Choosing the pressure at which La2BeSb2Te (P-6m2) attains a required mean nearest-neighbour distance

At which pressure does the mean nearest-neighbour distance of La2BeSb2Te (P-6m2) reach 2.7602 Å, to within 0.0050 Å? Calculations with r2SCAN in the unnamed code are used to find out. Runs are possible at 0, 1.5, 3 and 6 GPa and at no other settings.

A first calculation at 6 GPa yields 2.6657 Å. So far the result is too low. Given that pressure usually brings the atoms closer together, the setting on the side indicated is 1.5 GPa, and it yields 2.7323 Å.

From the last two runs, a linear estimate places the target near −0.4 GPa. The run at 0 GPa, the nearest available, yields 2.7617 Å. This is within the tolerance of the target, and the search is complete.

The following table summarises each run in turn, in the order in which the calculations were done.

```
pressure (GPa),mean nearest-neighbour distance (Å)
6,2.6657
1.5,2.7323
0,2.7617
```